## Selection of a crystal with a given elastic constant C12 from crystals of space group Pm-3m

For 11 crystals of space group Pm-3m, the elastic constant C12 is computed one by one with MACE-MPA-0 using MACE, until a value of 95.01 GPa within 4.00 GPa is found. The table below lists the candidates together with their volume per atom, as obtained in earlier calculations.

| candidate | volume per atom (Å³) |
|---|---|
| Ti4C3N | 10.017 |
| Fe3ReN | 10.605 |
| Ba3GeO4 | 19.926 |
| Mn3AlC | 11.294 |
| LaSc3B | 22.619 |
| Ba3GeSe4 | 34.179 |
| Ba3GeTe4 | 40.694 |
| Ba3GeS4 | 30.930 |
| Y3InO | 22.435 |
| Sc3PbB | 20.590 |
| Mn3GaC | 11.548 |

The choice is guided by earlier results for crystals of space group Pm-3m, in which the elastic constant C12 is mostly lower where the volume per atom is larger.

The search is begun with LaSc3B, for which 28.59 GPa is obtained.

Since the result is too low, a smaller volume per atom is required. The candidate Fe3ReN (10.605 Å³) gives 115.29 GPa.

A straight line through the last two results puts the target at a volume per atom of about 13.415 Å³. Of the candidates left, Mn3GaC comes nearest, at 11.548 Å³. It gives 97.30 GPa.

This crystal is accordingly taken as the one that was looked for, and no further crystals are examined.